The biaxial strain in the (0001) plane at which the band gap of B2PN (R3m) attains 0.48 eV, within 0.03 eV, was located by means of PBE calculations in VASP. Runs are available at -2, 0, +1 and +2 % and at no other settings.

We began at 0 %, which yielded 0.32 eV. The result lies below the target. To establish the trend, a second point was calculated at −2 %, giving 0.00 eV. A straight line through the last two points reaches the target at about +1.0 %. The nearest available setting is +1 %, which gave 0.47 eV. With this value inside the tolerance, the search was concluded.